Calculations with mBEEF in VASP are used to find the biaxial strain in the (001) plane at which the density of RuO2 (rutile) is 7.292 g/cm³, within 0.010 g/cm³. Within the present scheme, calculations are possible exclusively at -2.25, -1.5, -0.75 and 0 %.

The search begins at 0 %, where the value is 7.105 g/cm³. The current value is too low. It is known that stretching a crystal usually lowers its density. The search therefore moves to -0.75 %, which yields 7.174 g/cm³. From a linear estimate based on the last two runs, the target lies at about -2.03 %. The next run is therefore made at -2.25 %, the nearest available setting, and gives 7.320 g/cm³. As the runs at -2.25 % and -0.75 % lie on either side of the target, the setting -1.5 % between them is tried next and gives 7.246 g/cm³. Between -2.25 % and -1.5 %, two neighbouring settings, the result passes through the target value of 7.292 g/cm³, yet neither setting gives a result within the tolerance. -2.25 % is the closer of the two, with 7.320 g/cm³. By linear interpolation, the target would be reached at about -1.97 %.